Choosing from crystals that contain strontium by formation energy

Which of 10 crystals that contain strontium has a formation energy of -1.09 eV/atom, within 0.10 eV/atom? I calculated the formation energy for one candidate at a time, using r2SCAN in VASP.

The mean nearest-neighbour distance for each candidate, from earlier calculations:

```
candidate            mean nearest-neighbour distance (Å)
SrPbPBr (Pmm2)                                    2.8238
SrRh2 (cubic Laves)                               2.8792
Sr3PbO4 (Pm-3m)                                   2.5885
SrSi2Ge2 (P-3m1)                                  2.6036
Sr2HfFeO6 (Fm-3m)                                 2.0747
BaSrZrTiO6 (P4mm)                                 2.1575
Sr3P4 (Fdd2)                                      2.5831
SrZnO2 (Pnma)                                     2.1157
BaSrZrHfO6 (F-43m)                                2.2438
Sr2HfPbO6 (I4/m)                                  2.1797
```

Earlier results for crystals that contain strontium point to a rule that holds for most of them: a larger mean nearest-neighbour distance goes with a higher formation energy. The candidates were picked on that basis. Sr2HfFeO6 comes first. The calculation gives -2.94 eV/atom. The result is below the target, so I took Sr3P4, with a larger mean nearest-neighbour distance of 2.5831 Å. It gives -1.14 eV/atom. That meets the target of -1.09 eV/atom, and the search stops after two runs.